The question was which of 9 crystals of space group R-3m comes to a maximum zone-centre phonon frequency without LO shift of 389 cm⁻¹, within 10 cm⁻¹. I calculated the maximum zone-centre phonon frequency without LO shift one candidate at a time with PBEsol in VASP 6.6.1. For each candidate, the mean nearest-neighbour distance is known from earlier calculations. Here they are:

| candidate | mean nearest-neighbour distance (Å) |
|---|---|
| ZrTiO4 | 2.088 |
| KYO2 | 2.411 |
| ZrPbN2 | 2.349 |
| LuTlTe2 | 3.105 |
| CsInS2 | 2.849 |
| ZrNbSi2 | 2.585 |
| TiNbSi2 | 2.522 |
| Na2BrCl | 2.856 |
| HfNbSi2 | 2.578 |

For crystals of space group R-3m, earlier results show the mean nearest-neighbour distance and maximum zone-centre phonon frequency without LO shift mostly move in opposite directions: where the mean nearest-neighbour distance is larger, the maximum zone-centre phonon frequency without LO shift is mostly lower. That guided the choice. I started with TiNbSi2, whose maximum zone-centre phonon frequency without LO shift came out at 404 cm⁻¹. Being too high, the result pointed to a crystal with a larger mean nearest-neighbour distance. That was HfNbSi2, at 2.578 Å, with a result of 388 cm⁻¹. That matches 389 cm⁻¹, so this crystal is the one the search was after.